# Which of the crystals that contain oxygen reaches the wanted density?

This page follows a search among 11 crystals that contain oxygen for a density of 9.2 g/cm³, within 0.1 g/cm³. Each candidate gets its own MACE-MPA-0 calculation in MACE.

We start from the mean atomic mass, already known for all candidates:

```
candidate    structure  mean atomic mass (u)
Zr8O13             R-3                  44.7
Mn2FeSnO6           R3                  38.0
SrRuO3            C2/m                  47.3
AgAu3Bi4O8        Imm2                 103.9
SrLi2TaNbO7       I4mm                  40.6
MgSn2O5           Cmcm                  42.7
PbZrO3            Imma                  69.3
Al2BiAsO6           Pm                  43.4
SrMgO4            I422                  29.3
Ba4Ti3SnO12        R3m                  50.2
CaHf2ZnO6       P4/mmm                  55.8
```

Among crystals that contain oxygen, a higher mean atomic mass mostly goes with a higher density, according to earlier results. This guides which candidate we try.

Our first calculation, for Al2BiAsO6, yields 6.0 g/cm³. The result is too low. Next comes AgAu3Bi4O8, whose mean atomic mass is higher at 103.9 u, and it yields 9.3 g/cm³. The search therefore ends with this crystal as the one we are looking for.